Using Quantum ESPRESSO 7.5 with PBEsol, the longitudinal speed of sound is calculated for one of 12 crystals that contain mercury after another, until one comes within 0.05 km/s of 3.40 km/s.

The mean nearest-neighbour distance of each candidate comes from earlier calculations and is collected in the following table.

<table>
<tr><th>candidate</th><th>mean nearest-neighbour distance (Å)</th></tr>
<tr><td>CdHgSeS (P3m1)</td><td>2.562</td></tr>
<tr><td>Hg6Te3Se2S (P3m1)</td><td>2.684</td></tr>
<tr><td>HgTe (zinc blende)</td><td>2.820</td></tr>
<tr><td>ZnHgSe2 (P6_3mc)</td><td>2.499</td></tr>
<tr><td>Na2HgO2 (I4/mmm)</td><td>2.119</td></tr>
<tr><td>Zn3Hg2Te5 (I-4m2)</td><td>2.691</td></tr>
<tr><td>Cd2HgSeS2 (I-4m2)</td><td>2.553</td></tr>
<tr><td>KHgTe (C2/m)</td><td>3.038</td></tr>
<tr><td>Cu2HgSiSe4 (I-42m)</td><td>2.376</td></tr>
<tr><td>Zn2HgTe2Se (I-4m2)</td><td>2.590</td></tr>
<tr><td>Hg4Se3S (P-4m2)</td><td>2.620</td></tr>
<tr><td>Cs2HgSe (Heusler)</td><td>3.652</td></tr>
</table>

Earlier results for crystals that contain mercury show that those with a larger mean nearest-neighbour distance mostly have a lower longitudinal speed of sound, which helps guide the choice. The first candidate is Hg6Te3Se2S, and its longitudinal speed of sound comes out as 2.83 km/s. That is too low, so the next candidate has a smaller mean nearest-neighbour distance: Cu2HgSiSe4, with 2.376 Å. It gives 4.04 km/s. A linear estimate based on the last two results gives a mean nearest-neighbour distance of about 2.539 Å. Since Cd2HgSeS2 is nearest among those left, at 2.553 Å, it is calculated next and gives 3.62 km/s. A straight line through the last two results puts the target at a mean nearest-neighbour distance of about 2.646 Å. Of the candidates left, Hg4Se3S comes nearest, at 2.620 Å, and gives 3.03 km/s. Too low. Moving to a smaller mean nearest-neighbour distance, the next choice is CdHgSeS (2.562 Å), which yields 3.39 km/s. That matches 3.40 km/s within the tolerance, so this crystal is the one sought, found after five runs.